## Share of Si replaced by Sn as a control on the lattice parameter a of Si (diamond)

We sought the share of Si replaced by Sn at which the lattice parameter a of Si (diamond) reached 5.472 Å to within 0.060 Å, using PBEsol calculations in Quantum ESPRESSO 7.5. Runs were possible only at 0, 37.5, 62.5, 87.5 and 100 %.

We started at 87.5 %, which gave 6.403 Å. As the value was too high and the direction unclear, we made a second run at 100 %. The result was 6.541 Å.

A linear estimate from the last two runs put the target near 3 %, so we ran at 0 %, the closest setting available. It gave 5.431 Å. That result lay close enough to the target of 5.472 Å, so no further runs were made.